## Screening crystals of space group P-4m2 by maximum instantaneous d-shell moment

Using PBEsol+DMFT in w2dynamics, we work through 10 crystals of space group P-4m2, one at a time, in search of a maximum instantaneous d-shell moment of 1.88 μB within 0.06 μB. The crystal structures come from an earlier relaxation with r2SCAN. The DMFT results are for the paramagnetic state at 600 K.

Earlier calculations give the maximum lasting d-shell moment of each candidate, as the following table lists.

\begin{tabular}{lr}
\hline
candidate & max. lasting moment of a d shell (μB) \\
\hline
TiV3Mo8 & 0.91 \\
TiV3Co8 & 0.73 \\
TiV3Cr8 & 0.27 \\
MnBeSe2 & 4.80 \\
Al2W5Mo & 0.03 \\
Pt2WMo5 & 0.14 \\
Li4AlGaRh2 & 0.03 \\
TiAl2W5 & 0.10 \\
AlCo2SiGe2 & 0.09 \\
Fe4Co2SiGe & 2.48 \\
\hline
\end{tabular}

Earlier results for crystals of space group P-4m2 show that those with a larger maximum lasting d-shell moment mostly have a larger maximum instantaneous d-shell moment. This guides the choice of candidates. We calculate TiV3Mo8 first and obtain 2.15 μB. We continue with TiV3Co8, whose maximum lasting d-shell moment is smaller at 0.73 μB, because the last result is too high. This yields 2.08 μB. Since the result is too high, the next candidate has a smaller maximum lasting d-shell moment. We choose TiV3Cr8 (0.27 μB) and obtain 1.96 μB. The value exceeds the target, so we move to Pt2WMo5, whose maximum lasting d-shell moment of 0.14 μB is smaller. It gives 1.78 μB. None of the untried candidates has a maximum lasting d-shell moment between 0.14 μB and 0.27 μB, the range in which the results so far and the search rule place the wanted crystal. The search therefore ends after four runs without finding it. The closest value belongs to TiV3Cr8, at 1.96 μB.